This workflow looks for the biaxial strain in the (001) plane that brings the mean nearest-neighbour distance of ZnCd4Te5 (Imm2) to 2.729 Å, with a tolerance of 0.001 Å. The calculations use PET-OMAD-S in UPET 0.3.1. No run can be made at settings other than -3, -2, -1 and 0 %.

At 0 %, the first calculation gives 2.740 Å.

A result that is too high can be corrected with a known relation, namely that stretching a crystal usually moves its atoms apart. Following it, the search continues at -2 %, which gives 2.729 Å. This result is within the tolerance, so the search ends here.